At which pressure does the minimum direct gap of CO2 (rutile) reach 7.787 eV, within 0.020 eV? Calculations with PBEsol+D3(BJ) in GPAW answer this. Geometries were taken from a prior relaxation with HSE06+D3. The available settings are limited to 0, 0.5, 1, 1.5 and 2 GPa.

Starting at 0 GPa gives a value of 7.971 eV. The starting setting lay at the limit of the range, and its value exceeded the target. All remaining candidates lay on one side of it. 0.5 GPa was tried next and gave 7.865 eV. A straight line through the last two runs reaches the target at about 0.87 GPa. The nearest available setting, 1 GPa, gives 7.780 eV. The target of 7.787 eV is met within the tolerance, and the search is complete.

The following table gives every run described above, in order of execution.

```
pressure (GPa),minimum direct gap (eV)
0,7.971
0.5,7.865
1,7.780
```